Density of states near the Fermi level among films that contain scandium

Question: which of 10 films that contain scandium has a density of states near the Fermi level of 0.65 states/eV per atom, within 0.03 states/eV per atom? The density of states near the Fermi level is calculated with PBE in VASP 6.6.1, one candidate at a time.

We start from known values. Earlier calculations give the following mean nearest-neighbour distance for the candidates:

```
candidate       crystal structure                     film  mean nearest-neighbour distance (Å)
ScBN2(001)                   C2/m                    9.8 Å                                 1.66
ScHfCo2(110)              Heusler                    6.7 Å                                 2.62
ScSe(001)               rock salt                   10.9 Å                                 2.72
Sc3Cd2Ag5(110)                  –  12 Å, Cd at the surface                                 2.92
ScTiRu2(110)                    –   9 Å, Ti at the surface                                 2.61
ScTiP2(001)                     –  11 Å, Ti at the surface                                 2.50
Sc3Cd(0001)              P6_3/mmc                   15.6 Å                                 3.14
Sc2AlAs3(001)                Immm                   17.2 Å                                 2.65
Sc2Pt3Si2(010)               Pbam                    4.4 Å                                 2.53
ScTiN2(010)                  Pmmn                    6.6 Å                                 2.12
```

The choice rests on earlier results for films that contain scandium. In these, the mean nearest-neighbour distance and the density of states near the Fermi level mostly rise together.

The search begins with ScBN2(001), whose density of states near the Fermi level is 0.14 states/eV per atom.

The result is below the target. So the next pick is ScTiN2(010), with a larger mean nearest-neighbour distance of 2.12 Å. It gives 0.32 states/eV per atom.

Draw a straight line through the last two results. The target falls at a mean nearest-neighbour distance of roughly 2.96 Å. Next: Sc3Cd2Ag5(110), with 2.92 Å. It gives 0.71 states/eV per atom.

A straight line through the last two results puts the target at a mean nearest-neighbour distance of about 2.80 Å. Of the candidates left, ScSe(001) comes nearest, at 2.72 Å. It gives 0.65 states/eV per atom.

This crystal matches the target 0.65 states/eV per atom. The search stops after four runs.